We search 11 films that contain silicon for a minimum direct gap of 4.0 eV, within 0.1 eV, with one PBE calculation in VASP per candidate.

The table lists the mean nearest-neighbour distance of each candidate from previous calculations.

| candidate | crystal structure | film | mean nearest-neighbour distance (Å) |
|---|---|---|---|
| ZnSiP2(11-20) | P3m1 | 3.8 Å | 2.1996 |
| SiPb(10-10) | wurtzite | 3.8 Å | 2.6841 |
| HfSiC2(11-20) | P6_3mc | 6.6 Å | 1.9162 |
| ZrSiN2O(010) | Cc | 11.5 Å | 1.7278 |
| SrCaSi(100) | Pnma | 8.1 Å | 3.1166 |
| Sc2TiSiO7(010) | Cm | 13.2 Å | 1.7879 |
| MgSiAs2(010) | Pna2_1 | 12.6 Å | 2.4118 |
| MgSiN2(11-20) | P3m1 | 7.8 Å | 1.7770 |
| Si3Pb2C5(100) | C2 | 15.0 Å | 1.9316 |
| SiO2(100) | P4_12_12 | 5.1 Å | 1.6374 |
| CaAl2Si2(11-20) | P-3m1 | 4.2 Å | 2.5758 |

Among films that contain silicon, a larger mean nearest-neighbour distance has mostly gone with a smaller minimum direct gap in earlier results. The choice is guided by this. The first candidate, HfSiC2(11-20), gives 1.1 eV. Being too low, the result calls for a smaller mean nearest-neighbour distance. SiO2(100), with 1.6374 Å, gives 5.7 eV. Linearly, the last two results point to a mean nearest-neighbour distance of about 1.7404 Å. Among the remaining candidates, ZrSiN2O(010) (1.7278 Å) is closest. It gives 2.6 eV. The search ended with no match. The guiding rule and the results so far place the mean nearest-neighbour distance of the wanted crystal between 1.6374 Å and 1.7278 Å. No untried candidate lies in this interval. Closest result: ZrSiN2O(010), with 2.6 eV.